This section searches 13 crystals that contain calcium for a band gap of 2.10 eV, with a tolerance of 0.10 eV. The calculations use PBEsol in the unnamed plane-wave code and proceed candidate by candidate.

The table below lists the volume per atom of each candidate, as known from earlier calculations.

\begin{tabular}{lrr}
\hline
candidate & structure & volume per atom (Å³) \\
\hline
CaMgAlAgS4 & I-4 & 23.3 \\
SrCaSn2O6 & Fm-3m & 13.2 \\
CaHf2PbO6 & P4/mmm & 13.7 \\
Ca2ZrTiO6 & I4/m & 12.0 \\
CaCdF4 & P4/mmm & 13.2 \\
Ca3In3CdPb & R-3m & 27.5 \\
Ca2Ti2MnO8 & C2/m & 11.8 \\
Ca3Ag3AsP2 & P3 & 19.6 \\
SrCaTi2O6 & Amm2 & 11.7 \\
Ca2Zn5Ni5 & P-3m1 & 14.7 \\
CaNi2Si2 & I4/mmm & 14.9 \\
CaZn2P2 & P-3m1 & 18.5 \\
CaMnPBr & P4/mmm & 22.1 \\
\hline
\end{tabular}

Among crystals that contain calcium, a larger volume per atom has in earlier results mostly gone together with a smaller band gap. The search draws on this tendency.

A first calculation for Ca2Ti2MnO8 gives a band gap of 1.83 eV. The next candidate, SrCaTi2O6, has a smaller volume per atom of 11.7 Å³, since the last result was too low. It gives 2.11 eV. The tolerance is satisfied. The search ends with this crystal.